The task is to find the strain along [0001] under uniaxial stress for which the volume per atom of SiC (wurtzite) equals 10.496 Å³, allowing 0.030 Å³. Runs are done with WC in ABINIT. The available settings are -3, -1.5, 0, +1.5 and +3 %. No runs are possible between or beyond them.

The first calculation, at +1.5 %, comes out at 10.449 Å³.

As the value is too low and stretching a crystal usually gives it more volume, the search moves to +3 %. This gives 10.581 Å³.

Result: no setting found. +1.5 % and +3 % bracket the target of 10.496 Å³ but both miss it by more than the tolerance, and no setting lies between them. Best is +1.5 % (10.449 Å³). Linear estimate for the target: about +2.0 %.